This memo tracks a search: for MnSnO3 (R-3), what biaxial strain in the (0001) plane brings the density to 6.02 g/cm³ within 0.02 g/cm³? Each run uses MACE-MPA-0 in MACE 0.3.16. The settings available for runs are -3, -1.5, 0, +1.5 and +3 %, and only those.

At 0 %, the first result is 5.85 g/cm³. So far the result is too low. We know that stretching a crystal usually lowers its density, so that points to -3 % as the next setting. It gives 6.01 g/cm³. The search ends here, since this is within the tolerance. Total: two runs.